A target elastic constant C44 among crystals of space group P4/mmm

We have 9 crystals of space group P4/mmm and want one whose elastic constant C44 is 121.3 GPa, plus or minus 4.0 GPa. One candidate at a time, we calculate it with SevenNet-l3i5 in SevenNet 0.13.0. Earlier calculations give us the volume per atom for each candidate. They are collected here:

```
candidate   volume per atom (Å³)
Al4Fe2CoRh                  12.3
NiMo                        13.2
CaHf2PbO6                   14.1
RbLaZr2S6                   25.2
BaHf2PbO6                   14.6
SrHf2PbO6                   14.3
Ba2TaSnO6                   14.7
NaEuTl2                     29.9
Ba2CeNbO6                   16.3
```

For crystals of space group P4/mmm, the volume per atom and the elastic constant C44 have mostly moved in opposite directions in earlier results: a larger volume per atom, a lower elastic constant C44. That tells us where to look next. Let's begin with Ba2TaSnO6. Its elastic constant C44 is 69.2 GPa. Since that's too low, we look for a smaller volume per atom. For Al4Fe2CoRh the volume per atom is 12.3 Å³, and the result is 120.2 GPa. That meets the target of 121.3 GPa within the tolerance, so this crystal is the answer. The search took two runs.